The aim here is a strain normal to the plane of −0.6 % for Gd2MoSiO8 (I-4), to within 0.1 %, by adjusting the biaxial strain in the (001) plane. Each trial is a calculation with PBEsol in VASP 6.6.1. The calculations can only be carried out at a fixed set of settings, namely -1.5, -0.75, +0.75 and +1.5 %.

We begin at −0.75 %, which gives 0.7 %. The value so far is too high. Since a crystal that is stretched in a plane usually gets thinner across it, the next setting to try is +0.75 %, on the side this points to. It gives −0.6 %. With this, the target of −0.6 % is met within the tolerance, and no further runs are needed.